PBE calculations in VASP are used to find, among 11 crystals that contain molybdenum, one with a density of 8.20 g/cm³. A result within 0.20 g/cm³ counts as a match. Candidates are calculated one by one. For all candidates, the mean atomic mass is known in advance. It is listed here.

```
candidate           mean atomic mass (u)
Mo3Te (Cu3Au type)                 103.9
MoH3 (Fm-3m)                        24.7
MoH3 (P1)                           24.7
Mo3H (ReO3 type)                    72.2
MoSi3 (Cu3Au type)                  45.1
MoH5 (F-43m)                        16.8
Ga2Mo (P6/mmm)                      78.5
InMoSe3 (P-6m2)                     89.5
MoBi2 (P6/mmm)                     171.3
CuMo7 (Cmmm)                        91.9
Tl3Mo (Cu3Au type)                 177.3
```

Within crystals that contain molybdenum, the density is mostly higher where the mean atomic mass is higher. Earlier results show this trend. It guides which candidate comes next. First candidate: Ga2Mo, with a density of 8.48 g/cm³. This is too high. A crystal with a lower mean atomic mass is next: Mo3H, with 72.2 u. It gives 8.12 g/cm³. The crystal meets the target. No further candidates are needed.